Which share of Se replaced by S gives VCu3Se4 (P-43m) the volume per atom we want?

At which share of Se replaced by S does the volume per atom of VCu3Se4 (P-43m) reach 19.1 Å³, within 0.1 Å³? I answer this with MACE-MPA-0+D3(BJ) calculations in MACE. Keep in mind that the calculations cover just 0, 25, 50, 75 and 100 %. Values in between were not computed.

I begin with 75 %, which yields 19.3 Å³.
The value is above the target. With a single run I cannot tell the direction, so I try 100 % next and get 18.8 Å³.
No setting reaches the target within the tolerance. The neighbouring settings 75 % and 100 % give results on either side of 19.1 Å³, but neither is close enough. The closest is 75 %, with 19.3 Å³. A straight line between the two results reaches 19.1 Å³ at about 85 %.